This search identifies, among 13 crystals of space group R-3c, a crystal whose formation energy equals -1.51 eV/atom within 0.10 eV/atom, calculating one candidate at a time (r2SCAN, the unnamed code). From earlier calculations, the candidates have the following volumes per atom:

| candidate | volume per atom (Å³) |
|---|---|
| Na2H3 | 13.505 |
| Ag2I3 | 32.274 |
| AlGaO3 | 9.198 |
| LiBiO3 | 11.861 |
| ScTiO3 | 10.781 |
| Cs6BrCl3O | 40.008 |
| TeO3 | 11.539 |
| Ag2Cl3 | 22.873 |
| InBO3 | 10.494 |
| ScInO3 | 12.320 |
| AlBO3 | 7.913 |
| Hf3O | 17.138 |
| Zr3O | 17.987 |

Guided by earlier results, in which crystals of space group R-3c with a larger volume per atom mostly show a higher formation energy, the search proceeds accordingly.

The first candidate, AlGaO3, gives -2.58 eV/atom.

To raise the result, the next candidate has a larger volume per atom: Zr3O at 17.987 Å³, yielding -1.53 eV/atom.

This is the crystal sought, found after two runs.